For Ac4LiHgGe2 (R-3m), the strain along [0001] under uniaxial stress was sought at which the density equalled 8.78 g/cm³ to within 0.01 g/cm³. The density was calculated with PBEsol using the unnamed plane-wave code. No settings other than 0, +1, +2 and +3 % could be used for the runs.

Starting at 0 %, the calculation gave a value of 8.87 g/cm³.

The current value was too high, and because stretching a crystal usually lowers its density, the search turned to the side this implied. At +2 % the result was 8.81 g/cm³.

Drawing a straight line through the two most recent results gave an estimate of about +3.0 %. At +3 %, the nearest setting available, the value was 8.77 g/cm³.

This value satisfied the tolerance set for the target, and the search finished after three runs in total.